Which of 12 films with (010) faces that contain sulfur has an ionisation energy of 6.25 eV, within 0.08 eV? We calculate the ionisation energy one candidate at a time with HSE06@PBE in GPAW 26.7.0. A relaxation with PBE provides the crystal structures for these calculations.

The candidates and their band gaps, known from earlier calculations, appear in the table.

```
candidate         crystal structure                    film  band gap (eV)
ZnCd3Se2S2(010)                  Cm                  10.4 Å          2.271
Ge4SnTe4S(010)                   Cm                   6.3 Å          1.026
Ge2TeS(010)                      Cm                   6.0 Å          1.248
HfPbS3(010)                    Pnma                   5.7 Å          2.735
Ag2GeS3(010)                 Cmc2_1                   3.5 Å          2.620
Zn3HgS4(010)                     Cm                   3.9 Å          3.553
BaS2(010)                      C2/c                   4.8 Å          2.954
BaSeS(010)                       Cc                   7.4 Å          2.023
Zr2SO3(010)                       –  10 Å, S at the surface          3.604
GaInS3(010)                      Cm                   7.7 Å          2.940
Zn3Be3Se2S4(010)                 Cm                   5.6 Å          3.337
Zn4Te2SeS(010)                   Cm                  10.4 Å          2.589
```

For films with (010) faces that contain sulfur, earlier results show that the ionisation energy mostly rises with the band gap, with a larger band gap giving a higher ionisation energy. This steers the search.

Our first calculation, for GaInS3(010), yields an ionisation energy of 7.07 eV.

To bring the value down, we take BaSeS(010), a crystal with a smaller band gap of 2.023 eV. The result is 4.42 eV.

The linear estimate through the last two points is a band gap of 2.656 eV. The nearest candidate still open is Ag2GeS3(010), with 2.620 eV. The result is 6.27 eV.

This crystal is the one the search looks for, so it ends here.